# Crystals of space group Cmmm that contain rhodium with a prescribed density

Calculations with PBEsol in GPAW 26.7.0, one candidate at a time, are to find which of 9 crystals of space group Cmmm that contain rhodium has a density of 9.62 g/cm³ within 0.30 g/cm³. The table gives the known mean atomic mass of each candidate.

```
candidate    mean atomic mass (u)
Hf2VRh                     127.71
RhMoS2O2                    49.16
Co2RhRu                     80.46
Al6Co2RhRu3                 57.16
YRhRu2Si2                   75.02
RhRu                       101.99
CuRh                        83.23
Al6Co2Cu3Rh                 47.78
CrRhS2O2                    41.84
```

Among crystals of space group Cmmm that contain rhodium, a higher mean atomic mass has mostly come with a higher density in earlier results, which guides the selection.

The search starts with Al6Co2Cu3Rh, which gives 6.38 g/cm³. The result is too low, which points to a higher mean atomic mass. The next candidate is therefore Co2RhRu, with a mean atomic mass of 80.46 u, and it gives 11.23 g/cm³. A linear estimate from the last two results places the target near a mean atomic mass of 69.61 u. The closest remaining candidate is YRhRu2Si2 (75.02 u), which gives 7.90 g/cm³. The results so far, together with the rule that guided the search, place the mean atomic mass of the wanted crystal between 75.02 u and 80.46 u, yet no untried candidate falls in that interval. The closest result, 11.23 g/cm³, belongs to Co2RhRu, and the search ends here after three runs.